**Search among crystals that contain antimony for a target maximum zone-centre phonon frequency without LO shift**

Our aim was to identify, among 14 crystals that contain antimony, a crystal with a maximum zone-centre phonon frequency without LO shift of 260 cm⁻¹ to within 9 cm⁻¹. Each candidate's maximum zone-centre phonon frequency without LO shift was calculated in turn with PBEsol in the unnamed plane-wave code.

The table below lists the mean nearest-neighbour distance of the candidates, taken from calculations carried out earlier.

```
candidate,mean nearest-neighbour distance (Å)
Al6SbAs3P2 (P3m1),2.43
Ga2In2Sb3As (Pmm2),2.64
Hf2AlPt2Sb (I-42d),2.66
ZrZn4Sb2As2 (P4/mmm),2.65
Cu3SbS4 (I-42m),2.29
InSbAsN (R3m),2.36
YInPt2Sb (P4/nmm),2.74
Pt2Bi3Sb (R-3),2.74
Ni3Sb (P6_3/mmc),2.56
In3Sb2P (Imm2),2.64
Ni3Sn2Sb2 (C2/m),2.57
Ga6Sb3AsP2 (Pmm2),2.49
Al3SbAsP (P3m1),2.45
Al2GaInSb4 (Pmm2),2.67
```

Earlier results for crystals that contain antimony show that those with a larger mean nearest-neighbour distance mostly have a lower maximum zone-centre phonon frequency without LO shift, and this was used to guide the choice of candidates.

1. The search opened with Ga2In2Sb3As, which gave 221 cm⁻¹.
2. Since the value lay below the target, the next candidate was Ni3Sn2Sb2, which has a smaller mean nearest-neighbour distance of 2.57 Å, and its calculation returned 244 cm⁻¹.
3. A straight line through the last two results puts the target at a mean nearest-neighbour distance of about 2.52 Å. Of the remaining candidates, Ga6Sb3AsP2 comes nearest with 2.49 Å, and it gave 332 cm⁻¹.
4. From a linear estimate based on the last two results we expected the target near a mean nearest-neighbour distance of 2.56 Å, so we took Ni3Sb, the closest remaining candidate at 2.56 Å, and obtained 266 cm⁻¹.

This is the crystal that was sought, so the search ended here after four runs.